We ask which of 9 crystals that contain sodium has a formation energy of -1.689 eV/atom, within 0.060 eV/atom. The formation energy is calculated with r2SCAN in VASP, one candidate at a time. The mean nearest-neighbour distance of every candidate is already known from earlier calculations and is collected below.

| candidate | structure | mean nearest-neighbour distance (Å) |
|---|---|---|
| Na6AgAuO2 | Fm-3m | 2.47 |
| Na4ZnAsP | R3m | 2.63 |
| Na2VO3 | Cmc2_1 | 1.95 |
| NaO | CsCl type | 2.42 |
| Na2PtSi2 | P-3m1 | 2.53 |
| NaWO2 | R-3m | 2.18 |
| NaSrHg2 | Heusler | 3.33 |
| NaYCo4O8 | F-43m | 1.95 |
| NaBiTe2 | R-3m | 3.18 |

For crystals that contain sodium, earlier results indicate that the formation energy is mostly higher where the mean nearest-neighbour distance is larger. This relation helps in choosing which candidate to try.

The search starts with Na2PtSi2, whose formation energy is found to be 0.028 eV/atom. As the value is too high, the next candidate should have a smaller mean nearest-neighbour distance. For Na2VO3, with 1.95 Å, the calculation gives -2.351 eV/atom. From a linear estimate based on the last two results, the target should lie at a mean nearest-neighbour distance near 2.11 Å. The nearest remaining candidate, NaWO2 at 2.18 Å, gives -1.714 eV/atom. The search thus ends with this crystal, which matches the target of -1.689 eV/atom within the tolerance. In total it took three runs.